Calculations with rev-vdW-DF2 in VASP are used to find, among 9 crystals of space group R-3m, one whose mean nearest-neighbour distance equals 2.9311 Å within 0.0100 Å. One candidate is calculated at a time. The mean atomic mass of each candidate is already known and is listed below.

| candidate | mean atomic mass (u) |
|---|---|
| Sn4P3 | 81 |
| SnTe2 | 125 |
| P2Te2S | 70 |
| PtSbTe3 | 140 |
| Zn4P3 | 51 |
| Bi2Te2S | 141 |
| PbSnS2 | 98 |
| Sb4Te5Se | 120 |
| GeSb2Te4 | 118 |

Among crystals of space group R-3m, a higher mean atomic mass has mostly gone with a larger mean nearest-neighbour distance in earlier results, and the search uses this as a guide.

Calculated first, Zn4P3 has a mean nearest-neighbour distance of 2.4484 Å. This result is too low. A crystal with a higher mean atomic mass is therefore next. This is SnTe2, with a mean atomic mass of 125 u. It gives 3.0286 Å. On a straight line through the last two points, the target corresponds to a mean atomic mass of approximately 113 u. The nearest remaining crystal, GeSb2Te4 (118 u), gives 3.0083 Å. A linear estimate from the last two results places the target near a mean atomic mass of 91 u. The closest remaining candidate is PbSnS2, at 98 u, which yields 2.9287 Å. As the result falls within the tolerance, this crystal is the one the search was for.